Setting the density of Nb4CN3 (P3m1) by varying the biaxial strain in the (0001) plane

We determine the biaxial strain in the (0001) plane at which Nb4CN3 (P3m1) has a density of 6.56 g/cm³. The tolerance is 0.01 g/cm³. Calculations use r2SCAN as implemented in VASP 6.6.1. Calculations are available only at -2.25, -1.5, -0.75 and 0 %.

The first run, at 0 %, gives 6.49 g/cm³. The current result is too low. It is known that stretching a crystal usually lowers its density. This points to −1.5 %, which yields 6.62 g/cm³. A linear estimate places the target near −0.81 %. The closest available setting is −0.75 %. The run gives 6.55 g/cm³. It matches 6.56 g/cm³ within the tolerance. The search ends after three runs.